To find out which strain along [0001] under uniaxial stress brought the mean nearest-neighbour distance of CoNi4Si10 (R-3m) to 2.3123 Å (within 0.0008 Å), I did a series of calculations in VASP 6.6.1 with PBEsol. Only the settings -1, 0, +1 and +2 % were available for runs, so I could not check anything in between.

The first run, at 0 %, gave 2.3033 Å.

Since stretching a crystal usually moves its atoms apart and the current value was too low, the next run went to +2 %. That run gave 2.3121 Å.

That matched the target of 2.3123 Å within the tolerance, so I stopped.